Among 15 crystals that contain silicon, we seek one with an elastic constant C12 of 129.24 GPa to within 5.00 GPa, calculating the elastic constant C12 with PET-MAD-S 1.6+D3(BJ) in UPET for one candidate at a time.

The table below gives the volume per atom of each candidate, taken from previous calculations.

```
candidate   structure  volume per atom (Å³)
Ru4Si3Ge           R3                 13.16
SiGe5N8         F-43m                  9.49
MgSiO3            R-3                  8.67
ZrSiC2         P6_3mc                 13.31
TiSi4C5           R3m                 10.76
Si3PbC4          P3m1                 12.07
Si4SnC5           R3m                 11.36
SnSiO4          F-43m                 22.11
Hf3Si3N8           R3                 11.43
V2MoSiO10         P-4                 12.15
Si6SnC7           R3m                 11.05
HfSi4GeN8       F-43m                  9.22
Hf3Si3N8          P-6                 13.27
CdAg2SiTe4      I-42m                 31.01
SiBPN4             R3                 11.65
```

Earlier results for crystals that contain silicon indicate that those with a larger volume per atom mostly have a lower elastic constant C12, and this trend guides the choice of candidates. The first candidate, ZrSiC2, gives an elastic constant C12 of 88.57 GPa. As this falls short of the target, a crystal with a smaller volume per atom is chosen next: MgSiO3, with 8.67 Å³, which gives 141.21 GPa. From a linear estimate through the last two points, the target should lie at a volume per atom of approximately 9.73 Å³. We therefore calculate SiGe5N8 (9.49 Å³), the nearest remaining candidate, obtaining 178.87 GPa. The calculation for SiGe5N8 runs against the rule of thumb, moving away from the target, so the volume per atom cannot be the only guide. We continue with the remaining candidates. With the value too high, a larger volume per atom is sought, and Hf3Si3N8 (P-6) (13.27 Å³) is selected. It returns 131.17 GPa. The target is reproduced within the tolerance, and this crystal is accordingly selected.